**Which of the point defects in crystals that contain iodine reaches a target maximum gap near the Fermi level**

We search among 14 point defects in crystals that contain iodine for one with a maximum gap near the Fermi level of 2.435 eV within 0.100 eV, computing one candidate at a time with PBEsol in GPAW.

Earlier calculations give the distance to the site's neighbours for every candidate, as the following table shows.

```
candidate   crystal structure                                                               defect  mean distance to neighbours (Å)
Rb2ICl                 P4/mmm                                           Se-doped, cell of 32 atoms                             3.55
Cu3AgI4                 P-43m                                           Zn-doped, cell of 32 atoms                             2.83
KIF4                   I4/mcm                                           Se-doped, cell of 24 atoms                             1.92
CsI                 rock salt                                           Cl-doped, cell of 32 atoms                             3.62
SrLi4Se2I2             P4/mmm                                            S-doped, cell of 36 atoms                             3.03
Rb2IBr                 P4/mmm                                           Se-doped, cell of 32 atoms                             3.46
LiCu3I4                 P-43m                                           Br-doped, cell of 32 atoms                             2.49
SrCaAsI                  Pmm2                        25% Ag, +1% biaxial strain in the (001) plane                             2.45
CsGeI2Br                 Pmm2                                                             12.5% Se                             2.52
NaI                 rock salt                                           Se-doped, cell of 32 atoms                             3.06
GaCuI4                    I-4                                           Zn-doped, cell of 30 atoms                             2.62
CdI2                        –                                                       7.14% S, sheet                             2.58
KI                       Immm  S-doped, −2.25% biaxial strain in the (110) plane, cell of 32 atoms                             3.34
BaIF                   P4/nmm                                                                25% S                             3.87
```

Earlier results indicate that, among point defects in crystals that contain iodine, the maximum gap near the Fermi level is mostly larger when the distance to the site's neighbours is larger. We let this guide the search.

Candidate one is Se-doped Rb2ICl, which yields 2.795 eV.

This is too high, so we take a crystal with a smaller distance to the site's neighbours next: S-doped KI, whose distance to the site's neighbours is 3.34 Å. It gives 3.313 eV.

Against the rule of thumb, S-doped KI takes us further from the target, so the distance to the site's neighbours alone does not decide. The search goes on. Since the result is too high, we go to a smaller distance to the site's neighbours: Zn-doped Cu3AgI4, at 2.83 Å, gives 0.772 eV.

Drawing a straight line through the last two results, we expect the target at a distance to the site's neighbours of about 3.16 Å. The nearest candidate left is Se-doped NaI (3.06 Å), which yields 3.229 eV.

A straight line through the two latest results points to a distance to the site's neighbours near 2.99 Å. Of the candidates left, S-doped SrLi4Se2I2 (3.03 Å) fits best. It gives 2.459 eV.

This crystal matches the target of 2.435 eV, and the search stops after five runs.